Tuning the volume per atom of CoNiB (Fmmm) by biaxial strain in the (100) plane

The aim is the biaxial strain in the (100) plane at which CoNiB (Fmmm) has a volume per atom of 8.161 Å³, within 0.020 Å³. Runs with PBEsol in VASP are used to find it. The available settings are limited to -3.6, -2.4, -1.2 and 0 %.

The search starts at 0 %, which gives 8.383 Å³. So far the value was too high. The next setting, -2.4 %, lies on the side indicated by the fact that stretching a crystal usually gives it more volume. Its result was 8.162 Å³. This meets the target of 8.161 Å³ within the tolerance, and the search stops after two runs.